Among 13 films that contain aluminium, I searched for one with an ionisation energy of 8.27 eV, to within 0.07 eV, calculating candidates one by one with HSE06@PBE in GPAW 26.7.0. I used structures relaxed with PBEsol as input for these calculations.

Below is the band gap of each candidate, taken from earlier calculations.

| candidate | crystal structure | film | band gap (eV) |
|---|---|---|---|
| Al3Ga2As3P2(010) | Cm | 5.9 Å | 1.0 |
| AlGa4As4P(010) | Cm | 7.9 Å | 1.7 |
| Al2Ga3AsP4(010) | Cm | 7.8 Å | 1.9 |
| LiAlO2(11-20) | R-3m | 5.6 Å | 5.1 |
| GaAlAs2(11-20) | R3m | 12.0 Å | 1.6 |
| LiAlS2(11-20) | P3m1 | 11.3 Å | 3.5 |
| Al2GaN3(100) | Cmc2_1 | 14.1 Å | 4.1 |
| AlGa3In2As6(10-10) | P31m | 6.1 Å | 1.4 |
| Al2Ga2P3Cl3(100) | C2 | 20.5 Å | 1.9 |
| Al3SbAs2(11-20) | P3m1 | 10.3 Å | 1.1 |
| Al2Ga4Sb3As3(11-20) | – | 8 Å, Sb at the surface | 1.0 |
| GaAlP2(11-20) | R3m | 3.9 Å | 2.8 |
| Al2Si2O7(001) | C2/c | 13.2 Å | 6.6 |

The choice is guided by earlier results for films that contain aluminium, where a larger band gap has mostly come with a higher ionisation energy.

The first candidate is AlGa4As4P(010), and its ionisation energy comes out as 5.52 eV. Too low, so I move to a larger band gap and pick LiAlO2(11-20) (5.1 eV). The result is 7.23 eV. The value falls short, so the next candidate is Al2Si2O7(001), with the larger band gap of 6.6 eV. I get 8.25 eV. The result is close enough to 8.27 eV, which makes this the crystal I was after.